Setting the band gap of Ta2Cd2O7 (Fd-3m) by shear strain between [001] and [110]

For Ta2Cd2O7 (Fd-3m), the shear strain between [001] and [110] is sought that brings the band gap to 3.594 eV, within 0.008 eV, using HSE06@PBE calculations in GPAW. Before these calculations, all structures had been relaxed with PBEsol. Only the settings 0, +2.25, +4.5 and +6.75 % can be computed.

The first run, at +4.5 %, gives 3.576 eV. One run cannot show the direction for a value below the target. A run at 0 % is added and gives 3.645 eV.

Since the target falls between the values at 0 % and +4.5 %, the run at +2.25 %, between them, comes next and gives 3.618 eV. No setting meets the tolerance. The results for +2.25 % and +4.5 % bracket the target of 3.594 eV, but neither lies within tolerance. The closest is +4.5 %, at 3.576 eV. A straight line between the two results reaches 3.594 eV at about +3.5 %.